The question is which of 12 crystals that contain aluminium has a volume per atom of 20.25 Å³, within 0.10 Å³. The volume per atom is calculated for one candidate at a time with GFN1-xTB in tblite. Already known for all candidates, the mean atomic mass is listed below.

```
candidate          mean atomic mass (u)
AlGa3As2P2 (R3m)                     56
Al2Ga2AsP2N (Pm)                     43
Al2Ga2AsP3 (Fmm2)                    45
Al4SbAsP2 (P-42m)                    46
Al5Ga2As6P (Cm)                      54
Al5AsP3N (R3m)                       32
AlGa2InP4 (Cm)                       51
Al4Ga4As3P5 (Cm)                     48
Al8As4P3N (R3m)                      39
Al5As2P3 (I-4m2)                     38
AlGa5As6 (C222)                      69
Al8GaInP10 (Pm)                      36
```

Earlier results for crystals that contain aluminium show that those with a higher mean atomic mass mostly have a larger volume per atom, and this guides the choice.

1. First in line is AlGa5As6, whose volume per atom is 23.65 Å³.
2. Since the result is above the target, the next candidate has a lower mean atomic mass. The choice is Al8As4P3N (39 u), which gives 20.27 Å³.

With this result, the crystal sought has been found.